Calculations with PBE+D3(BJ) in the unnamed code were used to find which of 9 crystals that contain selenium has a maximum zone-centre phonon frequency without LO shift of 265 cm⁻¹, within 5 cm⁻¹. We calculated one candidate at a time. The mean nearest-neighbour distance of each candidate is known from earlier calculations and is listed below.

| candidate | structure | mean nearest-neighbour distance (Å) |
|---|---|---|
| HfTiSe4 | P-3m1 | 2.61 |
| Zr3TiSe4S4 | P3m1 | 2.56 |
| In2TeSe | R3m | 2.76 |
| GaInTeSe | R3m | 2.64 |
| NbSeS | P-6m2 | 2.52 |
| Lu2SeS2 | P-3m1 | 2.55 |
| NbSeS | P6_3mc | 2.51 |
| Zr2Hf3Se10 | P-3m1 | 2.68 |
| ReSeS | P6_3mc | 2.43 |

Among crystals that contain selenium, a larger mean nearest-neighbour distance mostly goes with a lower maximum zone-centre phonon frequency without LO shift, according to earlier results. We use this to guide the search.

The first candidate was NbSeS (P-6m2), with a maximum zone-centre phonon frequency without LO shift of 380 cm⁻¹. With the result above the target, we turned to Zr2Hf3Se10, whose mean nearest-neighbour distance of 2.68 Å is larger. It yielded 263 cm⁻¹. It is therefore the crystal that was looked for. The search required two runs.